### Setting the minimum direct gap of Ge (diamond) by thickness of a hydrogen-capped film with (111) faces

The goal is the thickness of a hydrogen-capped film with (111) faces at which Ge (diamond) has a minimum direct gap of 0.176 eV, to within 0.020 eV. Each run uses PBE in VASP 6.6.1. The choice of setting is limited to 6.7, 10, 13.3 and 16.6 Å.

The first run, at 13.3 Å, gives 0.247 eV. This is too high. With a single run the direction is unknown, so we test 10 Å and get 0.336 eV. The value moved away from the target. The next run is at 16.6 Å, on the other side. It gives 0.172 eV. Close enough to the target of 0.176 eV. The search ends after three runs.